Here the pressure serves as the setting to be tuned. The goal is a change in volume per atom of -6.2 % for LiTi3O4 (Cmmm), within 0.3 %, as calculated with r2SCAN in the unnamed plane-wave code. The calculations are available only at the following settings: 5, 10, 15 and 20 GPa.

A first calculation is made at 20 GPa. It yields -7.8 %. The first run was made at an extreme setting. Its result was too low. This left only the settings on one side as candidates. The next choice was 15 GPa, which gave -6.1 %. With this result, the target of -6.2 % is met within the tolerance. The search is complete. Between the runs, the value -6.2 % is crossed at about 15.29 GPa, according to interpolation.